We search 9 crystals of three elements for an effective hole mass of 0.813 mₑ, allowing 0.060 mₑ. The effective hole mass of each candidate is computed separately with SCAN in GPAW. The crystal structures had been relaxed with PBEsol before these calculations. Below is the band gap of each candidate, as obtained in earlier calculations.

| candidate | structure | band gap (eV) |
|---|---|---|
| Ga3In5Se8 | C2 | 0.7 |
| AlIn3P4 | Amm2 | 1.5 |
| YTaO4 | Cmmm | 3.2 |
| TiSiC2 | R3m | 1.6 |
| TiSiO4 | Cmmm | 1.5 |
| Cu4ICl3 | P-43m | 1.0 |
| GaBP2 | P3m1 | 0.6 |
| GaIn5P6 | P3m1 | 0.8 |
| TaNbN2 | Imm2 | 0.6 |

Earlier results for crystals of three elements show that those with a larger band gap mostly have a larger effective hole mass. This guides the choice of candidates. The first candidate is TiSiC2, and its effective hole mass comes out as 1.375 mₑ. The result exceeds the target. We move to a smaller band gap and take Cu4ICl3 (1.0 eV), which yields 0.787 mₑ. This is within the tolerance, so this crystal is the one sought.